Runs with PET-OMat-S in UPET 0.3.1 are used to find the biaxial strain in the (100) plane at which the volume per atom of HfTi3Si8 (Amm2) equals 14.340 Å³ within 0.030 Å³. Calculations are available only at the following settings: -3, -2, -1 and 0 %.

We start at 0 % and obtain 14.920 Å³. The value so far is too high. Since stretching a crystal usually gives it more volume, the next run moves to -1 %, which gives 14.724 Å³. A straight line through the last two runs reaches the target at about -3.0 %. The nearest available setting is -3 %, which gives 14.334 Å³. That falls within the tolerance, which ends the search. It took three runs in total.